The mean nearest-neighbour distance should be 2.248 Å, within 0.020 Å. Candidates: 14 crystals of space group I4_1/amd that contain oxygen, calculated in turn with SevenNet-0 in SevenNet.

Each candidate's mean atomic mass is known in advance, as follows:

```
candidate  mean atomic mass (u)
BiVO4                        54
LuVO4                        48
LaPO4                        39
DyAgO2                       76
ScPO4                        23
Cu2SiO4                      31
ZrSnO4                       46
CaWO4                        48
LuAgO2                       79
BaCu2O2                      59
TbVO4                        46
SrCu2O2                      49
ZrSiO4                       31
ZnSnO2                       54
```

For crystals of space group I4_1/amd that contain oxygen, earlier results link mean atomic mass and mean nearest-neighbour distance: where the mean atomic mass is higher, the mean nearest-neighbour distance is mostly larger as well. This sets the order of the search.

BiVO4 is calculated first and gives 1.858 Å.

The result is too low. Moving to a higher mean atomic mass, LuAgO2 at 79 u gives 2.236 Å.

This crystal is the one that was looked for, and the search ends.